**Finding a target density for Zn4S3O (P3m1) by varying the biaxial strain in the (0001) plane**

Our question is simple to state: what biaxial strain in the (0001) plane brings the density of Zn4S3O (P3m1) to 4.19 g/cm³, to within 0.01 g/cm³? Calculations with MACE-MPA-0 in MACE will tell us. Runs are available at -2, -1, 0, +1 and +2 % and at no other settings.

The first run, at 0 %, gives 4.26 g/cm³. A value that is too high can be corrected with some basic physics: stretching a crystal usually lowers its density. So we move to +2 %. This gives 4.16 g/cm³. Drawing a straight line through the last two results, we expect the target near +1.4 %. We run at +1 %, the closest setting we can use, and get 4.21 g/cm³. None of the available settings gives a result within the tolerance. The target of 4.19 g/cm³ falls between the results for +1 % and +2 %, which are neighbours. The closest is +1 %, with 4.21 g/cm³. Linear interpolation between the two results suggests the target would be met at about +1.4 %.

Below is the full list of runs from the steps above, kept in the order in which they were made.

```
strain (%),density (g/cm³)
0,4.26
2,4.16
1,4.21
```